The question is at which biaxial strain in the (001) plane the mean nearest-neighbour distance of GaAlAs2 (P-4m2) reaches 2.446 Å, within 0.001 Å. Calculations with rSCAN in VASP answer it. The set of accessible settings is limited to -1.5, -1, -0.5 and 0 %.

A first run at 0 % gives 2.455 Å.

The last result was too high. It follows from physics that stretching a crystal usually moves its atoms apart. The search accordingly proceeds to -1 %. The run gives 2.446 Å. The condition is fulfilled. No further runs are needed.